Screening crystals of space group Imm2 by Young's modulus

Among 11 crystals of space group Imm2, one with a Young's modulus of 238 GPa to within 8 GPa is sought. Each candidate in turn is calculated with PET-OMat-S in UPET. The table below lists the volume per atom of each candidate, taken from calculations made earlier.

| candidate | volume per atom (Å³) |
|---|---|
| Hg3Te2Se | 34.824 |
| AlIn2As2P | 26.283 |
| TaNbCrC3 | 10.671 |
| GaIn4As2P3 | 26.500 |
| GaIn2Sb2As | 31.921 |
| TiTa2IrO8 | 11.555 |
| Al2GaAs3 | 23.633 |
| AlNiCu | 12.069 |
| Hg5TeSe3S | 31.202 |
| Ga2InSbAs2 | 27.675 |
| CoNi3RuSi10 | 13.549 |

For crystals of space group Imm2, previous results indicate that the Young's modulus is mostly lower where the volume per atom is larger. The search uses this to select candidates.

For Hg5TeSe3S, the first candidate, the calculated Young's modulus is 38 GPa. This is too low, so a crystal with a smaller volume per atom comes next: CoNi3RuSi10, with a volume per atom of 13.549 Å³. It gives 124 GPa. The result is too low. The next candidate therefore has a smaller volume per atom: TaNbCrC3, at 10.671 Å³, which gives 374 GPa. The last two results, joined by a straight line, point to a volume per atom of about 12.237 Å³. The next candidate is AlNiCu, whose volume per atom of 12.069 Å³ comes closest, and it gives 119 GPa. Since the value is too low, TiTa2IrO8 is chosen next for its smaller volume per atom of 11.555 Å³. It yields 237 GPa. This crystal meets the target, and the search ends after five runs.